Calculations with r2SCAN in VASP 6.6.1 serve to find the share of Cs replaced by K that brings the density of Cs (bcc) to 1.20 g/cm³, to within 0.05 g/cm³. Calculations are available only at 0, 25, 50, 75 and 100 %, so the answer must be chosen from these settings.

At 50 %, the starting point, the result is 1.46 g/cm³.
The value is above the target. As a single point gives no direction, the next run is at 75 %, which yields 1.21 g/cm³.
This meets the target of 1.20 g/cm³ within the tolerance, and no further runs are needed.